Which of 11 crystals of space group I-4 that contain selenium has a band gap of 0.349 eV, within 0.050 eV? The band gap is calculated with LDA in Quantum ESPRESSO, one candidate at a time.

The table lists the mean nearest-neighbour distance of each candidate, taken from earlier calculations.

| candidate | mean nearest-neighbour distance (Å) |
|---|---|
| In2CdSe4 | 2.58 |
| Ga2CdSe4 | 2.43 |
| AlCu2BSe4 | 2.18 |
| AlPSe4 | 2.25 |
| Sc2CdSe4 | 2.54 |
| AlInHgSe4 | 2.45 |
| ZnAl2Se4 | 2.39 |
| ZnAlGaSe4 | 2.40 |
| ZnGa2Se4 | 2.40 |
| HgAl2Se4 | 2.42 |
| In2HgSe4 | 2.59 |

For crystals of space group I-4 that contain selenium, earlier results indicate that the band gap is mostly smaller where the mean nearest-neighbour distance is larger. This serves as a guide.

1. The search starts with Sc2CdSe4, which gives 1.858 eV.
2. To bring the value down, a candidate with a larger mean nearest-neighbour distance is taken: In2HgSe4, at 2.59 Å. The result is 0.366 eV.

The calculation for In2HgSe4 gives 0.366 eV, which meets the target.